Target: an electron affinity of 1.188 eV (tolerance 0.020 eV) for BeO (wurtzite), adjusted through the thickness of a film with (11-20) faces. Method: HSE06@PBE, GPAW. All crystal structures were relaxed beforehand with PBEsol. Within this data set, the setting takes the values 4, 5.4, 6.7 and 8.1 Å only.

Starting at 4 Å, the calculation gives 1.377 eV. A value that is too high at the very end of the range leaves only the settings on one side to be tried, and the search accordingly moved to 5.4 Å, where the result was 1.174 eV. This is within the tolerance, and the search ends after two runs.